To find which of 9 crystals that contain thallium reaches a mean nearest-neighbour distance of 1.97 Å (within 0.06 Å), I calculated candidates one after the other using MACE-MPA-0 in MACE. Below is the mean atomic mass of each candidate, which was known beforehand.

```
candidate  structure  mean atomic mass (u)
ScTlCu2O4      P-3m1                 55.05
Sc3TlB         Pm-3m                 70.01
Zr2AlTlO6       Amm2                 50.98
TlAgI2        P4/mmm                141.51
CsTlO           C2/m                117.76
LuTlTeSe         R3m                146.48
Ti3TlC         Pm-3m                 72.00
ErTlTeSe         R3m                144.55
KTlPb2I6      P4/mmm                141.93
```

Among crystals that contain thallium, a higher mean atomic mass has mostly gone with a larger mean nearest-neighbour distance in earlier results. That steered which candidate I picked next. I started with LuTlTeSe, which gave 3.04 Å. The value was above the target. Going to a lower mean atomic mass meant Sc3TlB, at 70.01 u, which gave 2.53 Å. Since the result was too high, I moved to a crystal with a lower mean atomic mass, Zr2AlTlO6 (50.98 u), and got 1.99 Å. This one fits, and the search ended after three runs.